Which thickness of a film with (11-20) faces brings AlGa2As3 (P3m1) to the wanted ionisation energy

The question was at which thickness of a film with (11-20) faces the ionisation energy of AlGa2As3 (P3m1) reaches 5.362 eV, within 0.020 eV. I answered it with PBE calculations in VASP 6.6.1. Only 4.1, 6.1, 8.1 and 10.2 Å are available as settings for these runs.

First I tried 8.1 Å and got 5.095 eV. The value was below the target, so I added a run at 10.2 Å to see the direction. That gave 5.051 eV. That went the wrong way, so I tried 6.1 Å, on the other side. It gave 5.127 eV. The step was in the right direction but too short, so the next run was at 4.1 Å, giving 5.353 eV. That was close enough, so the search ended after four runs.